Our question: which of 10 crystals that contain selenium has a minimum direct gap of 2.48 eV, within 0.05 eV? We calculate the minimum direct gap for one candidate at a time, with r2SCAN in VASP 6.6.1. All structures had already been relaxed with r2SCAN+D3(BJ). The calculations here used those structures. Below is the known mean atomic mass of each candidate.

| candidate | structure | mean atomic mass (u) |
|---|---|---|
| GaIn2Se3 | P1 | 89.4 |
| Mo2TeSe2S | P2_1/m | 84.9 |
| ScInSe3 | P3m1 | 79.3 |
| Se2C | rutile | 56.7 |
| HfSeS | R3m | 96.5 |
| GaBi5Te5Se4 | P3m1 | 137.9 |
| HfSe2 | R-3m | 112.1 |
| WMoSe2S2 | P3m1 | 83.6 |
| Bi2Sb4Te3Se6 | C2/m | 117.4 |
| BiSbTe2Se | Pm | 133.0 |

Here a rule from crystals that contain selenium helps. As the mean atomic mass goes up, the minimum direct gap mostly goes down in these crystals. We choose accordingly.

We begin with HfSeS. Its calculated minimum direct gap is 1.28 eV. Since the value is too low, a crystal with a lower mean atomic mass is chosen next. This is Se2C, with 56.7 u, and it gives 2.50 eV. This crystal meets the target, 2.48 eV, and we stop after two runs.